## A search of crystals that contain tantalum for a target mean nearest-neighbour distance

This section shows how to search a set of 12 crystals that contain tantalum for a mean nearest-neighbour distance of 1.9848 Å, within 0.0300 Å. The mean nearest-neighbour distance of each candidate is calculated in turn with PBE+SOC in the unnamed code.

We already know the mean atomic mass of all candidates. It is listed below.

```
candidate  structure  mean atomic mass (u)
TaMo2N3     P6_3/mmc                    69
TaMo            Cmmm                   138
TaSiC2        P6_3mc                    58
TaRe            Cmmm                   184
TaSi2         I4/mmm                    79
TaW             Cmmm                   182
TaC        rock salt                    96
TaNb            Cmmm                   137
TaN         wurtzite                    97
TaMo2N3        P-6m2                    69
TaGe           I-4m2                   127
TaMo2N3        P-3m1                    69
```

To choose among the candidates, we can draw on earlier results for crystals that contain tantalum. In these, crystals with a higher mean atomic mass mostly have a larger mean nearest-neighbour distance. To begin with, we calculate TaW and find a mean nearest-neighbour distance of 2.7928 Å. The result exceeds the target. Following the rule of thumb, we move to a lower mean atomic mass and calculate TaMo2N3 (P6_3/mmc), whose mean atomic mass is 69 u. The result is 2.1925 Å. The result lies above the target. We therefore turn to TaSiC2, which has a lower mean atomic mass of 58 u, and obtain 1.9688 Å. With this result we have found the crystal we were looking for, and no further candidates need to be examined.